Locating a target effective electron mass within a set of crystals of three elements

Among 9 crystals of three elements, we searched for one with an effective electron mass of 0.46 mₑ, within 0.02 mₑ, calculating one candidate at a time with SIESTA 5.4.2 at the PBEsol+D3(BJ) level. The crystal structures used in these calculations had previously been relaxed at the PBEsol level.

The band gap of each candidate is known from earlier calculations and is listed in the following table.

\begin{tabular}{lrr}
\hline
candidate & structure & band gap (eV) \\
\hline
ZnSiN2 & R-3m & 2.42 \\
Mg2Zn3O5 & Cm & 1.63 \\
AlInAs2 & P-4m2 & 0.75 \\
SrZnF4 & P4/mmm & 4.23 \\
NaBiS2 & Cmmm & 0.94 \\
GaAgTe2 & I-42d & 0.38 \\
AlGa5N6 & P3m1 & 2.21 \\
Cd4HgS5 & P3m1 & 0.73 \\
GaCuTe2 & I-42d & 0.47 \\
\hline
\end{tabular}

In earlier results for crystals of three elements, crystals with a larger band gap mostly had a larger effective electron mass as well, which guides the selection here. The first candidate is AlInAs2, with a calculated effective electron mass of 0.06 mₑ. Being too low, this led us to a candidate with a larger band gap, namely SrZnF4 (4.23 eV), for which the calculation gives 0.47 mₑ. This crystal is therefore the one that was looked for, and the search ends after two runs.